Screening crystals that contain strontium for a target mean nearest-neighbour distance

This search looks for a mean nearest-neighbour distance of 2.7048 Å, within 0.0400 Å, among 12 crystals that contain strontium. Each candidate is calculated in turn, using PBE in VASP.

Each candidate's mean atomic mass is already known. It is listed below.

```
candidate     structure  mean atomic mass (u)
Sr2ZrO4            Pbam                 47.21
Sr2Zr2As3Cl3       Amm2                 68.88
SrGaSi             Pmma                 61.81
Sr3SbN            Pm-3m                 79.73
SrCaZr2O6        P4/mmm                 40.61
SrAgBi         P6_3/mmc                134.82
SrCdTeO            Cmcm                 85.91
Sr2NbInO6          Amm2                 47.90
SrAg4As2           R-3m                 95.56
SrNbO3           I4/mcm                 45.70
SrLaI4             C2/c                122.36
SrCaCu2Sb2        P-3m1                 83.05
```

Among crystals that contain strontium, a higher mean atomic mass mostly goes with a larger mean nearest-neighbour distance. Earlier results show this, and the search uses it.

Candidate 1 is Sr2ZrO4, with a result of 2.2355 Å. The result is below the target. Next is SrCaCu2Sb2, whose mean atomic mass is higher, at 83.05 u. It gives 2.8539 Å. A linear estimate from the last two results gives a mean atomic mass of about 74.41 u. The closest remaining candidate is Sr3SbN, at 79.73 u. The result is 2.8239 Å. Above the target, so we move to a lower mean atomic mass. Sr2Zr2As3Cl3 has 68.88 u and gives 2.7627 Å. A straight line through the last two results points to a mean atomic mass of about 58.62 u. So SrGaSi, with 61.81 u, is next. This gives 2.7179 Å. This is the crystal the search looked for.